**Which of the crystals of space group P-3m1 has the volume per atom I want?**

Among 14 crystals of space group P-3m1 I want to find one with a volume per atom of 12.846 Å³, within 0.800 Å³. The volume per atom is computed with LDA in SIESTA for one candidate after another. What I have to start with is the mean atomic mass of each candidate, listed below.

| candidate | mean atomic mass (u) |
|---|---|
| AuPd | 151.7 |
| BSbN2 | 40.1 |
| TiSnTe4 | 112.8 |
| K2BaS2 | 55.9 |
| ReSeS | 99.1 |
| Ba3SeS2 | 92.5 |
| GeSb4Te7 | 121.1 |
| Ti3TaS8 | 48.4 |
| VMoN2 | 43.7 |
| Sc2O3 | 27.6 |
| ZnCd2F6 | 44.9 |
| Ti3TaSe8 | 79.7 |
| TaSnSe4 | 102.6 |
| Ti3TaTe8 | 112.1 |

Earlier results for crystals of space group P-3m1 show that those with a higher mean atomic mass mostly have a larger volume per atom. I use this to guide my choice. To begin, I calculate Sc2O3 and obtain a volume per atom of 10.526 Å³. The result is too low. The next candidate should have a higher mean atomic mass, so I take BSbN2, with 40.1 u, and obtain 13.294 Å³. The result lies within the tolerance of the target, which makes this the crystal I wanted.